Identifying a crystal with a chosen electron affinity among films that contain tin

This search targets an electron affinity of 3.201 eV, within 0.050 eV, among 9 films that contain tin. Each candidate is calculated separately with rev-vdW-DF2 in CP2K. These calculations start from structures relaxed with PBE. The table lists the band gap for every candidate, taken from previous calculations.

| candidate | crystal structure | film | band gap (eV) |
|---|---|---|---|
| Ge5Sn(11-20) | P3m1 | 8.4 Å, H-capped | 0.675 |
| SnGeSiC(11-20) | P3m1 | 7.5 Å | 0.173 |
| SiSnC2(110) | I-42d | 10.1 Å | 0.494 |
| Sr2ZrSnO6(100) | P4/mbm | 11.6 Å | 2.030 |
| Si2Sn(110) | Imma | 3.9 Å, H-capped | 3.055 |
| SiGe2Sn(11-20) | P3m1 | 4.2 Å, H-capped | 2.410 |
| Si2Ge2SnC(100) | Imm2 | 3.8 Å | 0.854 |
| Si3Ge3SnC(010) | Cm | 3.8 Å | 0.710 |
| Si2Ge3Sn(100) | Pmn2_1 | 4.1 Å, H-capped | 1.948 |

Prior data on films that contain tin link a larger band gap with a smaller electron affinity in most cases. This relation directs the search.

First, Si3Ge3SnC(010) is calculated, yielding 4.049 eV.

Since the value lies above the target, we choose Si2Ge3Sn(100), a crystal with a larger band gap (1.948 eV). It returns 3.204 eV.

The search concludes with this crystal, which matches the target.